Search for a target minimum direct gap among crystals that contain boron

Which of 11 crystals that contain boron has a minimum direct gap of 0.93 eV, within 0.07 eV? To answer this, the minimum direct gap is computed with LDA, using CP2K 2026.2, for one candidate at a time. All structures had first been relaxed using rev-vdW-DF2, and these calculations start from the relaxed geometries. Each candidate's mean atomic mass is known beforehand and appears in the following table.

| candidate | mean atomic mass (u) |
|---|---|
| Al3B5P8 (Pmm2) | 23.9 |
| InBN2 (Pmm2) | 38.4 |
| AlGaBN3 (Cmcm) | 24.9 |
| AlB3N4 (P-6m2) | 14.4 |
| AlBP2 (Pmm2) | 24.9 |
| ScAl2BN4 (P3m1) | 20.7 |
| GaB5P2N4 (Cm) | 20.1 |
| AlBAs2 (Pmm2) | 46.9 |
| YGaBN3 (Cmcm) | 35.2 |
| AlBN2 (Pmm2) | 16.5 |
| InB2N3 (Cmcm) | 29.7 |

Among crystals that contain boron, a higher mean atomic mass has mostly gone with a smaller minimum direct gap in earlier results, and the search makes use of this. The calculation for AlBAs2, the first candidate, gives 0.71 eV. The result lies below the target, so the search turns to InBN2, whose mean atomic mass of 38.4 u is lower. Its calculated value is 0.26 eV. Here the rule of thumb fails: InBN2 moves the result away from the target. The mean atomic mass alone cannot predict the outcome, so the search proceeds. Because the last result is too low, the search moves to a crystal with a lower mean atomic mass, namely InB2N3 (29.7 u). The result is 0.49 eV. The value falls short of the target. The next choice is AlBP2, which has a lower mean atomic mass of 24.9 u, and the calculation gives 0.76 eV. The last two results, joined by a straight line, indicate a mean atomic mass of about 21.9 u. The next candidate is therefore ScAl2BN4, whose mean atomic mass of 20.7 u is closest, and the calculation gives 1.00 eV. That result is within the tolerance, so this is the crystal that was sought.